The aim is to find the biaxial strain in the (001) plane at which the density of PbCO3 (Pnma) reaches 6.08 g/cm³, within 0.01 g/cm³. This is determined with MACE-MPA-0 calculations in MACE. Runs are available at -1, 0, +1 and +2 % and at no intermediate or further settings.

Starting at 0 %, the calculated value is 6.18 g/cm³.
The result so far is too high. Since stretching a crystal usually lowers its density, the next run used +2 %, which gave 6.08 g/cm³.
This is within the tolerance, so the search ends after two runs.